Using LDA in CP2K, we calculate the effective hole mass of 9 crystals of three elements, one at a time, until we find one at 0.253 mₑ within 0.020 mₑ. Earlier calculations provide the minimum direct gap of every candidate, as listed here.

| candidate | structure | minimum direct gap (eV) |
|---|---|---|
| Al4AsP3 | P3m1 | 2.0 |
| Mo4Se5S3 | Cm | 1.4 |
| GeBi2Te4 | R-3m | 0.4 |
| Al5InAs6 | C222 | 1.5 |
| PbSb2O6 | P-31m | 2.0 |
| AlB2As3 | I-4m2 | 0.6 |
| Ga2PBr | R3m | 1.4 |
| Zn8SeS7 | P3m1 | 1.5 |
| GeSnO3 | Amm2 | 2.8 |

Among crystals of three elements, a larger minimum direct gap usually goes with a larger effective hole mass, according to earlier results. This helps us decide which candidate to try next. First up is Mo4Se5S3. Its effective hole mass is 0.809 mₑ. That is too high, so next we take a crystal with a smaller minimum direct gap: GeBi2Te4, whose minimum direct gap is 0.4 eV. It gives 0.050 mₑ. A linear estimate from the last two results suggests a minimum direct gap of roughly 0.7 eV. AlB2As3, with 0.6 eV, is the nearest candidate left, and its result is 0.246 mₑ. So this crystal is the one we were searching for, and we can stop here.